## Search over share of Ca replaced by Ba for a target lattice parameter a in CaF2 (fluorite)

The question for this part of the work was at what share of Ca replaced by Ba the lattice parameter a of CaF2 (fluorite) comes to 5.641 Å, within 0.010 Å. We answered it with r2SCAN calculations in the unnamed plane-wave code. Only the settings 0, 6.25, 12.5 and 25 % were available for runs, and no values between them have been computed.

The first run, at 0 %, gave 5.439 Å. Since the first result was too low and had come from a setting at the edge of the range, every remaining candidate lay on a single side of it. The search moved to 6.25 %, and this run gave 5.490 Å.

A straight line through the last two runs reaches the target at about 24.8 %. The nearest available setting is 25 %, and the run there gave 5.644 Å. The result matches the target of 5.641 Å within the tolerance, and with three runs made the search was finished.

The following table gathers the runs covered so far and keeps them in the order in which they were done.

| share replaced (%) | a (Å) |
|---|---|
| 0 | 5.439 |
| 6.25 | 5.490 |
| 25 | 5.644 |